Our goal is a crystal with a mean nearest-neighbour distance of 2.3588 Å, within 0.0200 Å, among 11 crystals that contain boron. With PBEsol in GPAW, we calculate one candidate at a time until we find one.

Below you find the mean atomic mass of each candidate, taken as known before the search starts.

| candidate | structure | mean atomic mass (u) |
|---|---|---|
| ScCo3B2 | P6/mmm | 40.56 |
| TaGe2B | P3m1 | 84.25 |
| MnCo2NiB2 | Cm | 42.19 |
| Al3GaB2As6 | P31m | 51.82 |
| InCuB2C2 | P-3m1 | 37.33 |
| Hf4TiB5 | Immm | 81.59 |
| Ti5NiSiPbB | Pm | 60.46 |
| InBN2 | P3m1 | 38.41 |
| Ti3Ga2Cu3B | Amm2 | 53.83 |
| Y2HfB6 | R-3m | 46.80 |
| B3SbAsP | Imm2 | 43.35 |

For crystals that contain boron, earlier results suggest that a higher mean atomic mass mostly goes with a larger mean nearest-neighbour distance. This trend helps us decide which candidate to try next.

The first candidate is B3SbAsP, and the calculation gives 2.0619 Å.

Because the value is below the target, we look for a higher mean atomic mass and take Ti5NiSiPbB (60.46 u). Its result is 2.4217 Å.

From the last two results, a linear estimate gives a mean atomic mass of roughly 57.47 u. Among the candidates left, Ti3Ga2Cu3B is nearest with 53.83 u. The result is 2.3785 Å.

This matches the target of 2.3588 Å, so the search stops after three runs.